## Finding the biaxial strain in the (001) plane for a target volume per atom in MnIr (C2/m)

The question is at which biaxial strain in the (001) plane the volume per atom of MnIr (C2/m) reaches 13.25 Å³, within 0.04 Å³. Calculations with PET-OMat-S in UPET answer it. Runs can be carried out at -1.5, -0.75, 0, +0.75 and +1.5 % and at no other settings.

At +0.75 %, the first run gives 13.63 Å³. The last value was too high. It is known that stretching a crystal usually gives it more volume. We therefore try 0 %. With this setting the result is 13.50 Å³. A straight line through the two latest runs suggests about -1.44 %. The run is made at -1.5 %, the closest available setting. It gives 13.03 Å³. A straight line through the last two runs reaches the target at about -0.80 %. The nearest available setting is -0.75 %. It gives 13.23 Å³. The result lies within the tolerance. The search took four runs in total.